The question for CaF2 (fluorite) is at which biaxial strain in the (001) plane its density reaches 3.10 g/cm³, within 0.01 g/cm³. We answer it with SevenNet-0+D3(BJ) calculations in SevenNet 0.13.0. The calculations can be done at 0, +1.5, +3 and +4.5 % and at no other settings.

The first run, at 0 %, gives 3.16 g/cm³.

Our current value was too high. Physics helps here: stretching a crystal usually lowers its density. That fixes the side of the next setting, +1.5 %, and the run there gave 3.10 g/cm³.

This result is inside the tolerance, so the search is complete.